The aim was to find the strain along [0001] under uniaxial stress that brings the minimum direct gap of AlGa5N6 (R3) to 2.744 eV, within 0.001 eV. The calculations used r2SCAN in VASP. Calculations are available only at -1, -0.5, 0, +0.5 and +1 %.

We started at 0 % and obtained 2.715 eV. The value was too low, but one run cannot show the direction. We therefore ran a second calculation at -1 % and obtained 2.747 eV. The target falls between the values at -1 % and 0 %. A run at the intermediate setting -0.5 % gave 2.744 eV. This meets the tolerance. In total, the search required three runs.

All runs are collected in the following table in chronological order.

\begin{tabular}{lr}
\hline
strain (\%) & minimum direct gap (eV) \\
\hline
0 & 2.715 \\
-1 & 2.747 \\
-0.5 & 2.744 \\
\hline
\end{tabular}